# Finding the biaxial strain in the (010) plane for a target density in Li2HfMoO6 (C2)

At which biaxial strain in the (010) plane does the density of Li2HfMoO6 (C2) come to 5.07 g/cm³, within 0.01 g/cm³? This is answered with calculations in VASP, using PBE. The only settings that can be computed are -2.4, -1.6, -0.8 and 0 %.

A first calculation at -1.6 % yields 5.20 g/cm³. At this point the value is too high. The relevant fact is that stretching a crystal usually lowers its density. This points to -0.8 % as the next setting. The run gives 5.14 g/cm³. A straight line through the two latest runs suggests about +0.13 %. The run is made at 0 %, the closest available setting. It gives 5.07 g/cm³. That meets the target of 5.07 g/cm³. No further runs are needed.